### Selecting, from crystals of space group R3m, a crystal of given shear modulus

Calculations with PET-OMat-S in UPET are used to find, among 10 crystals of space group R3m, a crystal with a shear modulus of 49.9 GPa, within 2.0 GPa. The candidates are treated one at a time.

Earlier calculations provide the mean nearest-neighbour distance for every candidate. These values are collected below.

| candidate | mean nearest-neighbour distance (Å) |
|---|---|
| AlGa2In2P5 | 2.42 |
| Al2CoCu2 | 2.50 |
| Al3CoNi | 2.51 |
| Sn4Se7S | 2.71 |
| Al3In2P5 | 2.41 |
| Mo3N2 | 2.16 |
| ZnHg4Te3S2 | 2.67 |
| Li2IBr | 2.60 |
| GePbTeS | 2.85 |
| CdSnTe3 | 3.01 |

As earlier results for crystals of space group R3m show, those with a larger mean nearest-neighbour distance mostly have a lower shear modulus, and this relationship informs the order in which candidates are examined.

As the first candidate, CdSnTe3 is calculated, yielding a shear modulus of 10.9 GPa. Since the result falls short of the target, the next candidate is chosen with a smaller mean nearest-neighbour distance. This is Al3CoNi, with a mean nearest-neighbour distance of 2.51 Å, and its calculation yields 51.6 GPa. This crystal is therefore the one that was sought, and the search ends after two runs.